### A search for a wanted net spin moment per atom among films with (010) faces

The question is which of 11 films with (010) faces has a net spin moment per atom of 0.505 μB, within 0.090 μB. The net spin moment per atom is calculated for one candidate at a time, with PBE in SIESTA.

The density of states near the Fermi level of every candidate is known from earlier calculations. It is shown below.

```
candidate,crystal structure,film,DOS within 0.2 eV of the Fermi level (states/eV per atom)
VFeB2(010),Amm2,9.0 Å,0.623
FeNi(010),Cmmm,21.5 Å,0.802
Fe5Ni(010),Cmmm,18.1 Å,0.886
Fe2NiPt(010),C2/m,8.0 Å,0.952
TaVO4(010),Cmmm,10.1 Å,0.558
FeCoB2(010),Amm2,4.3 Å,0.883
TiAl2CoPt2(010),Amm2,7.8 Å,0.633
MnNiP(010),Pnma,6.9 Å,0.782
Fe3Co(010),Cmmm,6.0 Å,0.895
CoNi2Ge3(010),–,"10 Å, Co at the surface",0.577
Co3NiCu(010),Imm2,5.3 Å,1.261
```

Earlier results for films with (010) faces help here. In them, density of states near the Fermi level and net spin moment per atom mostly increase together. The choice of candidate follows from this. The first crystal tried is TaVO4(010). The result is 0.329 μB. This is below the target. A higher density of states near the Fermi level should help. CoNi2Ge3(010) has a density of states near the Fermi level of 0.577 states/eV per atom, and its result is 0.116 μB. The result for CoNi2Ge3(010) moved away from the target. This goes against the rule of thumb. So the density of states near the Fermi level is not all that counts. The search goes on. Since the result is too low, the next candidate has a higher density of states near the Fermi level. It is VFeB2(010), whose density of states near the Fermi level is 0.623 states/eV per atom. The calculation gives 0.475 μB. This value is close enough to 0.505 μB. The search is complete after three runs.